At what strain along [010] under uniaxial stress is the band gap of Zn6TeSe3S2 (Cm) equal to 1.04 eV, within 0.01 eV? PBE+D3(BJ) calculations in GPAW 26.7.0 give the answer. The structures used here are PBEsol relaxations. Calculations can be done at -3.6, -2.4, -1.2 and 0 % and at no other setting.

The first run, at 0 %, gives 1.22 eV.
Starting at the extreme setting left a value that is too high. Every remaining setting lies on one side. The next run uses -1.2 % and gives 1.13 eV.
A straight line through the two latest runs points to about -2.4 %. The run at -2.4 %, closest to it, gives 1.04 eV.
The result lies within the tolerance, so no further run is needed.